## Finding a target mean nearest-neighbour distance for GeSn2Pb (P3m1) by varying the strain along [0001] under uniaxial stress

Using PET-MAD-S 1.6 in UPET 0.3.1, we calculate the mean nearest-neighbour distance of GeSn2Pb (P3m1) at several settings of the strain along [0001] under uniaxial stress, looking for the one that gives 2.7663 Å within 0.0010 Å. Runs are available at -3, -2, -1 and 0 % and at no other settings.

Starting at -3 %, the calculation returns 2.7459 Å. It helps to recall that stretching a crystal usually moves its atoms apart. With the value too low, this points us toward -2 %, which gives 2.7560 Å. From a linear estimate through the last two runs we get about -1.0 %, so we run at the nearest available setting, -1 %. It gives 2.7665 Å. This lies within the tolerance, so we are done.